# On the choice of biaxial strain in the (001) plane that gives PdIr2 (I4/mmm) a desired volume per atom

The question here is at which biaxial strain in the (001) plane the volume per atom of PdIr2 (I4/mmm) reaches 14.47 Å³, within 0.02 Å³, and calculations with PBEsol in VASP 6.6.1 are used to answer it. Only the settings -1.6, -0.8, 0, +0.8 and +1.6 % are open to calculation, which means that the value in question has to be located within this fixed set.

The search opens with a run at 0 %, which gives 14.25 Å³. It is known that stretching a crystal usually gives it more volume. With the current value too low, this fixes the side on which the search must continue, and the run with +1.6 % returned 14.46 Å³. The value is within the tolerance, so the search stops at this point.